Identifying, among crystals that contain oxygen, a crystal of given density

This search looks for a crystal with a density of 6.83 g/cm³, within 0.20 g/cm³, among 17 crystals that contain oxygen. Each candidate is calculated separately with PBEsol as implemented in the unnamed plane-wave code.

For each candidate, the mean atomic mass is known in advance. The values are as follows.

```json
[
  {"candidate": "Li8Se3SO16", "structure": "P1", "mean atomic mass (u)": 20.73},
  {"candidate": "NaTi2BiO6", "structure": "R3", "mean atomic mass (u)": 42.37},
  {"candidate": "TiSi3O8", "structure": "R3m", "mean atomic mass (u)": 21.68},
  {"candidate": "LaNb2AgO7", "structure": "I-4m2", "mean atomic mass (u)": 49.51},
  {"candidate": "Li2PNO2", "structure": "Cmc2_1", "mean atomic mass (u)": 15.14},
  {"candidate": "Sr5CaGeSnO2", "structure": "Amm2", "mean atomic mass (u)": 70.15},
  {"candidate": "Ge2CO6", "structure": "C2", "mean atomic mass (u)": 28.14},
  {"candidate": "Y2CrCoO6", "structure": "P-6m2", "mean atomic mass (u)": 38.47},
  {"candidate": "Ti2SnO6", "structure": "C222", "mean atomic mass (u)": 34.49},
  {"candidate": "KNaTa2O6", "structure": "P4/mmm", "mean atomic mass (u)": 52.00},
  {"candidate": "Zn2GaNO2", "structure": "Cmc2_1", "mean atomic mass (u)": 41.08},
  {"candidate": "V2O5", "structure": "Pmmn", "mean atomic mass (u)": 25.98},
  {"candidate": "Ba6Pd5O15", "structure": "R32", "mean atomic mass (u)": 61.39},
  {"candidate": "BaCu2O2", "structure": "I4_1/amd", "mean atomic mass (u)": 59.28},
  {"candidate": "BaZrAl2O6", "structure": "R32", "mean atomic mass (u)": 37.85},
  {"candidate": "BaSrCo6O8", "structure": "Immm", "mean atomic mass (u)": 44.16},
  {"candidate": "TiW2MoO8", "structure": "Cm", "mean atomic mass (u)": 53.29}
]
```

Within crystals that contain oxygen, earlier results associate a higher mean atomic mass mostly with a higher density, which guides the choice.

For the first candidate, NaTi2BiO6, the density comes out as 6.06 g/cm³. With the value too low, the next choice is LaNb2AgO7, whose mean atomic mass of 49.51 u is higher. The calculation gives 5.69 g/cm³. Contrary to expectation from the mean atomic mass, the result for LaNb2AgO7 is further from the target. The search proceeds with the remaining candidates. Since the value falls short of the target, the search moves to a higher mean atomic mass and takes BaCu2O2 (59.28 u). Its result is 6.15 g/cm³. This is below the target, so a crystal with a higher mean atomic mass is taken next: Ba6Pd5O15, with a mean atomic mass of 61.39 u. It gives 6.83 g/cm³. The result agrees with the target of 6.83 g/cm³ within the tolerance, and this crystal is therefore the one that was sought.